For NdMn6Ge6 (P6/mmm), we seek the share of Ge replaced by Si that yields a formation energy of -0.4147 eV/atom to within 0.0050 eV/atom, by means of MACE-MPA-0 calculations in MACE. The settings considered here are limited to 0, 16.7, 50, 83.3 and 100 %.

The search begins at 16.7 %, where the value is -0.3362 eV/atom. This exceeds the target, and a single run does not indicate the direction of change, so a second run is performed at 0 %, giving -0.3122 eV/atom. From a linear estimate through the last two points, the target should lie at roughly 71 %. At 83.3 %, the closest available setting, we obtain -0.3850 eV/atom. The direction of the last step was correct but its size too small. Continuing to 100 % gives -0.4120 eV/atom. The target is reproduced within the tolerance, and the search terminates at this point.